Locating the biaxial strain in the (0001) plane at which AlGa2Sb2As (P3m1) attains a given volume per atom

Using SevenNet-l3i5 in SevenNet, we determined the biaxial strain in the (0001) plane required for the volume per atom of AlGa2Sb2As (P3m1) to equal 28.201 Å³ within 0.030 Å³. Runs are available at 0, +0.5, +1 and +1.5 % and at no other settings.

At 0 %, the initial run gave a value of 27.838 Å³. It is known that stretching a crystal usually gives it more volume. With the current value too low, the search moved to +0.5 %, where the result was 28.027 Å³. A straight line through the last two points reaches the target at about +0.96 %. The nearest available setting is +1 %, which gave 28.215 Å³. With this value inside the tolerance, the search was concluded.